The aim is to find which of 8 crystals of the NiAs type has a density of states near the Fermi level of 0.09 states/eV per atom, within 0.01 states/eV per atom, calculating one candidate at a time with HSE06 in VASP. Relaxation of the structures had been done with r2SCAN before this step. The table gives the known mean atomic mass of every candidate.

| candidate | mean atomic mass (u) |
|---|---|
| NbS | 62 |
| SiC | 20 |
| HfTe | 153 |
| BP | 21 |
| AlAs | 51 |
| GaP | 50 |
| AlP | 29 |
| MoN | 55 |

For crystals of the NiAs type, earlier results indicate that density of states near the Fermi level is mostly higher where mean atomic mass is higher. The search uses this to pick candidates. For the first candidate, GaP, the density of states near the Fermi level comes out at 0.25 states/eV per atom. Since the result is too high, SiC is chosen next for its lower mean atomic mass of 20 u, and it gives 0.05 states/eV per atom. From the last two results, a straight line points to a mean atomic mass of about 26 u. Closest to that is AlP, with 29 u, which gives 0.09 states/eV per atom. That matches 0.09 states/eV per atom closely enough, so the search stops after three runs.